## VWN2 (Imm2): finding the share of V replaced by Ti that gives a target lattice parameter c

This section finds the share of V replaced by Ti that gives VWN2 (Imm2) a lattice parameter c of 4.92 Å, within 0.01 Å. All runs used MACE-MPA-0 as implemented in MACE 0.3.16. Only 0, 33.3, 66.7 and 100 % are available as settings for the runs.

We started at 33.3 %. This gives 4.85 Å. Since the result is too low, we tried 100 % to see the trend. It gives 4.92 Å. This meets the target within the tolerance. The search required two runs.